At what volume per atom does the pressure of Hf (fcc) reach −4 GPa, within 1 GPa? Calculations with RPBE in VASP answer this question. Runs are possible at 20.457, 21.387, 23.247, 24.177 and 26.036 Å³ and at no other setting.

We begin at 23.247 Å³. The result is 0 GPa.
The value so far is too high. It is known that a smaller volume means a higher pressure. The next setting is therefore 24.177 Å³, on the side this points to. It gives −4 GPa.
This meets the target of −4 GPa within the tolerance. The search stops after two runs.